At what biaxial strain in the (0001) plane does Si4Ge5Sn (R3m) have an in-plane stress of -3.559 GPa, within 0.300 GPa? PBEsol runs in VASP are used to find out. At -2, -1, +1 and +2 % a run is possible, and at no other setting.

The first run, at -1 %, gives -1.625 GPa.

The value so far is too high. Since more stretching needs more tensile stress, the next setting is -2 %. It gives -3.413 GPa.

That is within the tolerance of the target, so the search ends.